# Search among crystals that contain titanium for a crystal with a set formation energy

The question addressed is which of 8 crystals that contain titanium has a formation energy of -0.2253 eV/atom, within 0.0200 eV/atom. The formation energy is calculated one candidate at a time with r2SCAN+SOC in the unnamed code.

The following table gives the mean atomic mass, already known, for each candidate.

| candidate | structure | mean atomic mass (u) |
|---|---|---|
| Ti4Al3 | P6/mmm | 38.92 |
| Ti3NbC4 | P-43m | 35.57 |
| TiNbC | P3m1 | 50.93 |
| Ti3Al3C5 | P6_3/mmc | 25.87 |
| ZrTi3N4 | Cmmm | 36.36 |
| TiCuRuW | P4mm | 99.08 |
| Ti3Mo2 | R-3m | 67.10 |
| TiMoSi | Fmmm | 57.30 |

Earlier results for crystals that contain titanium show that those with a higher mean atomic mass mostly have a higher formation energy. This trend is used to guide the choice of candidates. A first calculation was made for TiNbC, giving -0.6696 eV/atom. To bring the result up, a candidate with a higher mean atomic mass is needed. The next calculation is for TiCuRuW, with a mean atomic mass of 99.08 u, and gives -0.1023 eV/atom. Since the result was too high, Ti3Mo2 was chosen next for its lower mean atomic mass of 67.10 u. A value of -0.1102 eV/atom was obtained. That is too high, so the next candidate should have a lower mean atomic mass: TiMoSi, with a mean atomic mass of 57.30 u. It gives -0.5757 eV/atom. The search has been concluded without a match. On the basis of the results obtained so far and the rule used to guide the search, the wanted crystal is expected to have a mean atomic mass between 57.30 u and 67.10 u, but none of the untried candidates falls in that range. The closest result, -0.1102 eV/atom, was obtained for Ti3Mo2.